**Finding the biaxial strain in the (0001) plane that sets the density of TiHgB2O6 (R-3)**

At which biaxial strain in the (0001) plane does the density of TiHgB2O6 (R-3) reach 5.825 g/cm³, within 0.005 g/cm³? Calculations with PBEsol in VASP answer this. Only the values -1.5, -0.75, 0, +0.75 and +1.5 % can be sampled in the calculations.

We start at −0.75 %. The result is 5.878 g/cm³. The value so far is too high. We know that stretching a crystal usually lowers its density. The next run therefore used +0.75 %. It gave 5.824 g/cm³. This meets the target of 5.825 g/cm³ within the tolerance. The search ends.